At what share of Sn replaced by Pb does the density of Si3Ge2Sn3C4 (Cm) reach 5.866 g/cm³, to within 0.090 g/cm³? We answer this with calculations using r2SCAN in VASP. Only the settings 0, 33.3, 66.7 and 100 % can be computed. Intermediate values are not available.

The first run, at 100 %, gives 7.039 g/cm³.
The opening run, at an extreme setting, gave too high a value. That leaves settings on a single side. Next is 33.3 %, with a result of 5.923 g/cm³.
This lies within the tolerance, so we are finished after two runs.